Finding the pressure at which Os (hcp) reaches a target lattice parameter a

To find the pressure at which the lattice parameter a of Os (hcp) is 2.7246 Å, within 0.0006 Å, I ran a series of calculations with PBEsol in the unnamed code. The settings open to us are 0, 1.5, 3, 4.5 and 6 GPa, and no other values can be run.

The first setting was 0 GPa, with a result of 2.7283 Å. The value so far was too high, and since pressure usually shortens the lattice parameters, the next setting had to lie on the side that corrects this. I chose 3 GPa, which gave 2.7218 Å. From a linear estimate based on the last two runs, the target should lie near 1.7 GPa, so I went to the nearest available setting, 1.5 GPa, and got 2.7250 Å. Since this lies within the tolerance, the search was complete after three runs.